## Setting the mean nearest-neighbour distance of Ga3AlAs4 (P3m1) through the pressure

Search over pressure for Ga3AlAs4 (P3m1), target mean nearest-neighbour distance 2.4223 Å within 0.0020 Å, using PET-MAD-S 1.6 in UPET. Settings other than 0, 1, 2, 3 and 4 GPa cannot be run.

First run at 0 GPa: 2.4560 Å.

The value is too high. Since pressure usually brings the atoms closer together, the next setting is 2 GPa, which gives 2.4328 Å.

A straight line through the last two runs reaches the target near 2.9 GPa. The nearest available setting is 3 GPa, which gives 2.4223 Å.

This lies within tolerance. No further runs are needed.